I ran PBE in VASP 6.6.1 to find the pressure at which ZnSe (zinc blende) reaches a mean nearest-neighbour distance of 2.457 Å. The tolerance was 0.002 Å. Any run would have to use one of 0, 1, 2 and 3 GPa.

Starting at 0 GPa, I got 2.484 Å.

The current value is too high. The relevant fact here is that pressure usually brings the atoms closer together. Following it, the next setting is 2 GPa. That run gives 2.457 Å. This is close enough to 2.457 Å. The search ends after two runs.